Calculations with PBE+D3(BJ), carried out in Quantum ESPRESSO 7.5, were used to determine the pressure at which the c-axis phonon-limited hole mobility at 300 K of SnS2 (CdI2 type) equals 72.57 cm²/(V s) within 2.00 cm²/(V s). Mobilities combine HSE06 bands (VASP) with GGA electron–phonon couplings (Quantum ESPRESSO). Calculations are available only at the following settings: 0, 0.5, 1 and 1.5 GPa.

At 0 GPa, the initial calculation yields 40.50 cm²/(V s). A value that is too low at the outermost setting leaves only one direction open. This was the outcome of the first run, and the search continued with 0.5 GPa, which gave 52.02 cm²/(V s). A straight line through the last two runs reaches the target at about 1.39 GPa. The nearest available setting is 1.5 GPa, which gives 72.41 cm²/(V s). The result is close enough to 72.57 cm²/(V s), so no further runs are needed. The search took three runs.